Target: a density of 4.20 g/cm³ ± 0.02 g/cm³ for MgSe (rock salt). Parameter varied: pressure. Method: PW91, VASP. Calculations can be carried out at the following settings only: 0, 1.5, 3, 4.5 and 6 GPa.

Starting at 0 GPa, the calculation yields 4.11 g/cm³. The current result is too low. It is known that pressure raises the density, so the search moves to 3 GPa, where the value is 4.30 g/cm³. On a linear estimate the target lies at about 1.4 GPa. Of the settings available, 1.5 GPa is nearest. It gives 4.21 g/cm³. That lies within the tolerance, and no further runs are needed.